For SiGe3 (P3m1), the volume per atom depends on strain along [1-100] under uniaxial stress. Which value gives 21.939 Å³, within 0.030 Å³? PBEsol calculations in GPAW 26.7.0 decide. We may pick from -2.4, -1.2, 0, +1.2 and +2.4 %. No other setting can be run.

We start at 0 %. The result is 22.157 Å³. Here the result is too high. It is known that stretching a crystal usually gives it more volume. Following this, we try -2.4 %. It yields 21.850 Å³. By a straight line through the last two points, the target lies at about -1.7 %. The run at -1.2 %, the nearest setting, gives 21.996 Å³. No setting meets the tolerance. The target of 21.939 Å³ lies between the results for -2.4 % and -1.2 %, which are neighbours. Neither is close enough. The closest is -1.2 %, with 21.996 Å³. A straight line between the two results reaches the target at about -1.7 %.